The question here is which of 10 point defects in crystals that contain gallium has a change in volume per atom of 1.86 %, within 0.10 %. The change in volume per atom is calculated one candidate at a time with GFN1-xTB in tblite. For each candidate, the distance to the site's neighbours has been calculated before, and the values are given in the table below.

```
candidate    crystal structure                      defect  mean distance to neighbours (Å)
GaAlAs2                  P-4m2  Cd-doped, cell of 32 atoms                            2.679
Al2GaAs3                  Imm2                      10% Si                            2.355
Ga3As2P                   P3m1   C-doped, cell of 24 atoms                            2.156
GaAlP2                    P3m1  In-doped, cell of 36 atoms                            2.616
Al2Ga3As2P3                R3m  Zn-doped, cell of 30 atoms                            2.530
AlGaAsP                    R3m  Sn-doped, cell of 28 atoms                            2.685
Al3Ga4As7                   Cm  Se-doped, cell of 28 atoms                            2.493
Ga2In3As4P                 R3m  Hg-doped, cell of 30 atoms                            2.596
Ga8SbAs7                   R3m  In-doped, cell of 48 atoms                            2.672
Ga4InAs5                   R3m  Mg-doped, cell of 40 atoms                            2.478
```

For point defects in crystals that contain gallium, previous calculations suggest that a larger distance to the site's neighbours usually goes together with a larger change in volume per atom. The search made use of this trend.

Zn-doped Al2Ga3As2P3 is calculated first, with a result of -0.05 %. The result lies below the target, so Sn-doped AlGaAsP is tried next, as its distance to the site's neighbours is larger (2.685 Å). It gives 1.94 %. Since this lies within the tolerance, this crystal is the one being searched for.